## Setting the Fermi velocity of TiSe2 (CdI2 type) by variation of biaxial strain in the (0001) plane

For TiSe2 (CdI2 type), the biaxial strain in the (0001) plane was sought at which the Fermi velocity equalled 4.39 ×10⁵ m/s to within 0.02 ×10⁵ m/s. The Fermi velocity was calculated with PBE+D3(BJ) using VASP. Only the settings -1, -0.5, 0, +0.5 and +1 % were accessible to the calculations.

The initial setting was 0 %, for which 4.20 ×10⁵ m/s was obtained. This was lower than the target. A single result did not show in which direction to move, so the calculation was repeated at +0.5 %, which gave 4.09 ×10⁵ m/s. From a linear estimate based on the last two runs, the target was expected at about -0.86 %. The next run, at -1 %, gave 4.40 ×10⁵ m/s. This met the target of 4.39 ×10⁵ m/s within the tolerance, and no further runs were made.